The aim is to establish the strain along [0001] under uniaxial stress for which the transverse strain of CdSnP2 (R3m) lies within 0.03 % of -0.20 %. To this end, runs at several settings were made with PET-OMAD-S in UPET. The available settings are restricted to -1.5, -0.75, +0.75 and +1.5 %, and no intermediate values can be computed.

Starting at +1.5 %, one obtains -0.35 %. The value obtained so far is too low. Since a crystal that is stretched in one direction usually shrinks across it, the next run is made at +0.75 %, which gives -0.19 %. The deviation from the target is within the tolerance, and the search ends here. Interpolated between the runs, the exact target of -0.20 % lies at approximately +0.797 %.